GeC7 (P-43m): mean nearest-neighbour distance against biaxial strain in the (001) plane

At which biaxial strain in the (001) plane does GeC7 (P-43m) have a mean nearest-neighbour distance of 1.6525 Å, within 0.0008 Å? To be answered by r2SCAN calculations in the unnamed code. Runs are available only at -1, -0.5, 0, +0.5 and +1 %.

Start at 0 %. Result: 1.6492 Å. Because stretching a crystal usually moves its atoms apart, a value that is too low calls for a step toward +1 %. Run at +1 %: 1.6559 Å. Estimate by straight line: +0.49 %. Next run at +0.5 %: 1.6525 Å. That meets the tolerance. No further runs needed.